The density of states near the Fermi level of ZrTi3NbN5 (I4mm) was calculated with the unnamed plane-wave code at the r2SCAN level for several values of the biaxial strain in the (001) plane, until a value of 0.323 states/eV per atom was reached within 0.007 states/eV per atom. Runs can be performed only at the settings -3, -1.5, 0, +1.5 and +3 %, and no intermediate values are accessible.

A value of 0.426 states/eV per atom resulted from the initial run at +1.5 %. The value was too high. To establish the direction of the change, a further run was carried out at 0 %, which gave 0.384 states/eV per atom.

A linear estimate based on the last two results places the target near -2.2 %. The closest available setting is -1.5 %, at which 0.346 states/eV per atom was obtained. The target is reached at about -2.4 % according to a straight line through the last two results. At -3 %, the closest available setting, 0.319 states/eV per atom was found. The deviation from the target of 0.323 states/eV per atom is smaller than the tolerance, and the search was stopped at this point.

For reference, the runs discussed above are tabulated below in the order in which they were made.

| strain (%) | DOS within 0.2 eV of the Fermi level (states/eV per atom) |
|---|---|
| 1.5 | 0.426 |
| 0 | 0.384 |
| -1.5 | 0.346 |
| -3 | 0.319 |